# Finding a crystal with a given surface energy among films with (11-20) faces

Here the task was to find, among 10 films with (11-20) faces, a crystal with a surface energy of 2.08 J/m² (tolerance 0.08 J/m²). We worked through them one by one with PET-MAD-S 1.6 calculations in UPET. Earlier calculations had already given us the mean nearest-neighbour distance of all the candidates. They are listed here.

```
candidate          crystal structure    film  mean nearest-neighbour distance (Å)
ZnCd3Se4(11-20)                 P3m1  10.5 Å                                 2.54
CaMg2Bi2(11-20)                P-3m1   9.5 Å                                 2.96
MgCdTeS(11-20)                  P3m1   8.6 Å                                 2.51
WP(11-20)                    WC type   6.4 Å                                 2.39
InBSbN(11-20)                    R3m   7.2 Å                                 1.83
Li4CuAuSb2(11-20)                R3m   9.0 Å                                 2.65
AlCoO3(11-20)                    R-3   7.2 Å                                 1.83
Al4C3(11-20)                    R-3m   5.0 Å                                 1.94
Al4GaSbAs4(11-20)                R3m   6.1 Å                                 2.45
Cd2NF(11-20)                    R-3m   6.9 Å                                 2.25
```

The choice was guided by earlier results for films with (11-20) faces, where those with a larger mean nearest-neighbour distance mostly had a lower surface energy. We started with AlCoO3(11-20), which gave 2.30 J/m². To bring the value down, the next pick had a larger mean nearest-neighbour distance. It was Al4C3(11-20), whose mean nearest-neighbour distance was 1.94 Å, and the result was 2.08 J/m². That matched the target of 2.08 J/m², and the search ended after two runs.